For Rh3Pb2S2 (R-3m), the aim is an in-plane stress of 2.01 GPa, within 0.30 GPa. The question is what biaxial strain in the (0001) plane gets there, and PET-OMAD-S calculations in UPET 0.3.1 answer it. The calculations can only be run at a fixed set of settings: -1.6, -0.8, +0.8 and +1.6 %.

At -1.6 %, the starting point, the result is -3.46 GPa. The result so far is too low, and physics points the way: more stretching needs more tensile stress. Moving accordingly to +0.8 % gives 1.49 GPa. Closer, but not close enough. Pushing on to +1.6 % gives 2.80 GPa. The search ends without a match. The settings +0.8 % and +1.6 % are neighbours, and the target of 2.01 GPa lies between their results, yet neither comes within the tolerance. The closer of the two is +0.8 %, with 1.49 GPa, and a straight line between the two results reaches the target at about +1.12 %.

For reference, the following table collects each run from the account above, in the order it was done.

| strain (%) | in-plane stress (GPa) |
|---|---|
| -1.6 | -3.46 |
| 0.8 | 1.49 |
| 1.6 | 2.80 |